I searched 10 crystals that contain lithium for a band gap of 7.03 eV, allowing 0.40 eV. The calculations were made with G0W0@PBE in VASP 6.6.1, one candidate after another. Before these calculations, the structures were relaxed with r2SCAN.

For all candidates the mean atomic mass was already available, as follows:

```
candidate     structure  mean atomic mass (u)
Li2ScBiS4          C2/m                    50
LiAsSe2            C2/m                    60
Li2YScS4           C2/m                    34
LiF         zinc blende                    13
Li3ClO            Pm-3m                    14
LiF           rock salt                    13
Li2O       antifluorite                    10
Li4SeS3            P3m1                    25
RbLiSe     half-Heusler                    57
NaLiCl2          P4/mmm                    25
```

Earlier results for crystals that contain lithium show that those with a higher mean atomic mass mostly have a smaller band gap. I used this to guide the choice of candidates.

The first candidate was Li2YScS4, for which the band gap came out as 3.19 eV. This value is too low. A lower mean atomic mass was called for, so I chose Li3ClO, at 14 u, which gave 7.16 eV. The search can stop here, as this crystal matches the target value, 7.03 eV.